# The in-plane stress of CdHgTeS (R3m) as a function of biaxial strain in the (0001) plane

To establish the biaxial strain in the (0001) plane that gives CdHgTeS (R3m) an in-plane stress of −1.044 GPa, within 0.200 GPa, a series of PBE calculations is run in CP2K. Calculations are available only at -3, -1.5, +1.5 and +3 %.

The search begins at +1.5 %, where the result is 0.966 GPa.

So far the result is too high. It is known that more stretching needs more tensile stress. The search therefore moves to −1.5 %, and the result there is −1.091 GPa.

The result meets the target of −1.044 GPa within the tolerance, so the search stops after two runs.

If interpolated between the runs, a value of exactly −1.044 GPa is obtained at approximately −1.43 %.